Target: a density of states near the Fermi level of 0.83 states/eV per atom, within 0.03 states/eV per atom. Candidates: 14 crystals that contain iron. Method: LDA in Quantum ESPRESSO 7.5, one calculation per candidate. Structure relaxation was done separately, with PBE, ahead of the calculations reported here.

For every candidate, the mean atomic mass is known in advance, as the table shows.

```
candidate         structure  mean atomic mass (u)
YFeO3                   R3c                    39
Fe3Pt2               P4/mmm                   112
FeCo2                I4/mmm                    58
FeCo2             CdI2 type                    58
MnFeCo2              P4/mmm                    57
FePd                   R-3m                    81
FeCoPd                 P3m1                    74
LaFeO3     cubic perovskite                    49
Fe3Si                 Fm-3m                    49
MnFePdPt               P4mm                   103
Fe2Ni           cubic Laves                    57
MnFeCoPt               P4mm                    91
FeNiC2O6                R-3                    23
Sr2FeOsO6            P4/mmm                    52
```

Earlier results for crystals that contain iron show that those with a higher mean atomic mass mostly have a higher density of states near the Fermi level, which helps guide the choice.

Candidate one is MnFeCo2, and it gives 0.65 states/eV per atom. That is too low, so a crystal with a higher mean atomic mass is next: FeCoPd, whose mean atomic mass is 74 u. It gives 1.25 states/eV per atom. Above target. Next is FeCo2 (I4/mmm), chosen for its lower mean atomic mass (58 u), and it gives 0.82 states/eV per atom. This crystal meets the target, so the search is done.